Finding the pressure that gives BaZrCuO4 (I4mm) a chosen volume per atom

The question is at which pressure the volume per atom of BaZrCuO4 (I4mm) reaches 14.035 Å³, within 0.040 Å³. Calculations with MACE-MPA-0 in MACE answer it. The available runs are limited to 0, 2, 4 and 8 GPa.

The first run, at 2 GPa, gives 13.797 Å³. The result so far is too low. Since pressure lowers the volume per atom, the next setting is 0 GPa. It gives 14.009 Å³. This lies close enough to the target of 14.035 Å³. The search stops after two runs.